# Selection of crystals that contain sodium by band gap

For 10 crystals that contain sodium, the band gap is calculated successively with G0W0@PBE in VASP until one is found with a value of 2.822 eV, within 0.200 eV. Prior to these calculations, the structures were relaxed with PBEsol. The table below gives the mean atomic mass, known in advance, for every candidate.

\begin{tabular}{lrr}
\hline
candidate & structure & mean atomic mass (u) \\
\hline
NaPF6 & R-3 & 21.0 \\
NaNbO2 & P6\_3/mmc & 37.0 \\
Na2NiO2 & Immm & 27.3 \\
KNaTaNbO6 & Pmmm & 43.2 \\
Na2SnPbI6 & P4/mmm & 113.3 \\
KNa3Cl4 & Pm-3m & 31.2 \\
Na2SnAs2S6 & P-3 & 46.1 \\
NaTaN2 & R-3m & 58.0 \\
NaNb2AgO6 & R3 & 41.3 \\
NaAgCl2 & P4/mmm & 50.4 \\
\hline
\end{tabular}

For crystals that contain sodium, the band gap has been found in most cases to decrease as the mean atomic mass increases, which informs the selection of the next candidate. The first candidate is Na2SnPbI6, and its band gap comes out at 0.987 eV. The value lies below the target. The next candidate is therefore NaTaN2, with a lower mean atomic mass of 58.0 u, and its calculation yields 1.992 eV. Since the value falls short of the target, the search turns to a crystal with a lower mean atomic mass, namely NaAgCl2 (50.4 u). The result is 2.916 eV. This crystal thus satisfies the condition of the search, which ends here.